This memo tracks a search on NbPCl (P-6m2). The pressure is varied until the lattice parameter a is 3.238 Å within 0.004 Å. All runs use PBE+D3(BJ) in VASP 6.6.1. The calculations cover 0, 1.5, 3 and 6 GPa. No other settings are available.

The first run is at 3 GPa. It gives 3.216 Å.

Current result: too low. From physics, pressure usually shortens the lattice parameters. So the search moves to 1.5 GPa. Result: 3.236 Å. That meets the target of 3.238 Å within the tolerance. No further runs are needed.